Calculations with PET-OMat-S in UPET are used to find which of 13 crystals of space group Cm has a transverse speed of sound of 2.698 km/s to within 0.100 km/s, treating one candidate at a time. The volume per atom of each candidate is known from earlier calculations and is listed below.

```
candidate    volume per atom (Å³)
Zn7Hg2Te6S3                  27.8
AlGa2In3N6                   13.6
GaIn4Sb3As2                  32.3
Y2AlGaP4                     25.8
TiTaSiGe                     16.1
Ta3Si5Ge                     15.0
GaSb2AsP2                    29.2
TaNb5C2N4                    11.9
SiGe4C                       19.5
InB4P5                       13.9
ZnCd2HgSe4                   28.4
Ga8SbP7                      21.9
ZrHf2Ti2N5                   11.0
```

The choice of the next candidate is guided by earlier results for crystals of space group Cm, in which a larger volume per atom is mostly accompanied by a lower transverse speed of sound.

The first candidate is AlGa2In3N6, with a calculated transverse speed of sound of 3.564 km/s.

This is above the target, so a crystal with a larger volume per atom is taken next. The choice is SiGe4C, whose volume per atom is 19.5 Å³, and it gives 2.695 km/s.

This satisfies the tolerance, so the crystal is the one sought. The search required two runs in total.